The search covers 11 crystals that contain silicon. Target: a minimum direct gap of 0.8 eV, tolerance 0.1 eV. Each candidate is calculated separately with TPSS in VASP. Candidate formation energies from earlier calculations are tabulated below.

| candidate | formation energy (eV/atom) |
|---|---|
| Ga2Si2O7 (C2/m) | −2.38 |
| HfSiC2 (R3m) | −0.11 |
| SnSiO4 (P-42_1m) | −2.18 |
| ZrSiC2 (P3m1) | −0.10 |
| RuSi (P2_13) | −0.68 |
| HfSiC2 (P3m1) | −0.15 |
| MgSiO3 (R3c) | −2.74 |
| Zr3Si3N8 (R3) | −1.14 |
| TiSiC2 (P3m1) | −0.19 |
| CaSiAs2 (I-42d) | −0.62 |
| Si3N4 (I-43d) | −1.08 |

The choice of candidate follows a trend seen in earlier results for crystals that contain silicon. There, a higher formation energy mostly comes with a smaller minimum direct gap.

CaSiAs2 is calculated first. Its minimum direct gap is 1.4 eV.

The result is above the target, so the next candidate has a higher formation energy: TiSiC2, at −0.19 eV/atom. It gives 1.0 eV.

Since the value exceeds the target, ZrSiC2 is chosen next for its higher formation energy of −0.10 eV/atom. Result: 0.9 eV.

This crystal is the one sought. The search is complete.